In this exercise, the density of 10 crystals of space group P3m1 is calculated candidate by candidate with PET-MAD-S 1.6 in UPET 0.3.1, until one is found at 8.2 g/cm³ within 0.3 g/cm³. Each candidate's mean atomic mass is known already, and the table below lists it.

```
candidate	mean atomic mass (u)
SrGaGeH	58
VW7N8	91
GaBP2	36
In2AsP	84
Cd2PbSeS2	96
Zr3CoNi2Si3	59
Ta2NbSiC4	66
InCu2Pd2SnBi2	124
Al4Sb2AsP	57
ScAlP2	33
```

The choice is guided by a tendency seen in earlier results for crystals of space group P3m1: a higher mean atomic mass mostly goes with a higher density.

The first candidate is Al4Sb2AsP. Its density comes out as 3.7 g/cm³. As the result is too low, we proceed to VW7N8, whose mean atomic mass of 91 u is higher. The calculation gives 15.1 g/cm³. A linear estimate from the last two results places the target near a mean atomic mass of 70 u. The closest remaining candidate is Ta2NbSiC4, with 66 u. It yields 8.4 g/cm³. The value is within the tolerance of the target, and this crystal is the one sought.